The question is at which biaxial strain in the (0001) plane the in-plane stress of Bi2Te3 (R-3m) reaches −0.475 GPa, within 0.100 GPa. We answer it with LDA calculations in CP2K. Any run has to use one of -1.5, -0.75, +0.75 and +1.5 %. Settings in between are not available.

The first run, at +0.75 %, gives 0.508 GPa.

We are too high at the moment. We know that more stretching needs more tensile stress. That points to −0.75 %, which gives −0.542 GPa. The result matches −0.475 GPa within the tolerance, which ends the search after two runs.